A target minimum direct gap among crystals that contain silicon

The question here is which of 14 crystals that contain silicon has a minimum direct gap of 3.44 eV, within 0.20 eV. The minimum direct gap is calculated for one candidate at a time with HSE06 in the unnamed plane-wave code. Relaxed structures were taken from a prior step with PBEsol.

Already known for all candidates, the mean atomic mass is collected in the table below.

| candidate | structure | mean atomic mass (u) |
|---|---|---|
| SiC | zinc blende | 20.05 |
| TiSiO4 | F-43m | 23.32 |
| TiSiO4 | Cmmm | 23.32 |
| HfTiSi4N8 | Pm | 32.20 |
| Si3Ge2 | R-3m | 45.90 |
| Tl2HgSiTe4 | I-42m | 143.48 |
| Si7PbC8 | P3m1 | 31.24 |
| Si14SnC | P-42m | 32.74 |
| TiCd2SiO6 | Fm-3m | 39.68 |
| CdCu2SiTe4 | I-42m | 97.25 |
| SiC | wurtzite | 20.05 |
| K2Ag2SiGeO6 | C2 | 40.89 |
| Rb2Ag2SiGeO6 | C2 | 48.62 |
| ZrSiC2 | P6_3mc | 35.83 |

The choice of the next candidate draws on earlier results for crystals that contain silicon: there, a higher mean atomic mass mostly accompanies a smaller minimum direct gap.

A first calculation for CdCu2SiTe4 yields 1.33 eV. Too low a result points to a lower mean atomic mass, and Rb2Ag2SiGeO6, at 48.62 u, is calculated next, yielding 2.94 eV. Linear estimation from the last two results gives a mean atomic mass of about 33.52 u. Of the remaining crystals, Si14SnC, at 32.74 u, lies nearest, and it yields 0.67 eV. Moving away from the target, the result for Si14SnC runs against the rule of thumb, and mean atomic mass evidently is not all that counts. The search goes on. Next comes SiC (zinc blende), chosen for its lower mean atomic mass of 20.05 u because the last result was too low, and it yields 5.72 eV. Too high a result points to a higher mean atomic mass, and HfTiSi4N8, at 32.20 u, is calculated next, yielding 3.49 eV. Since the result is close enough to the target of 3.44 eV, this is the crystal sought, found after five runs.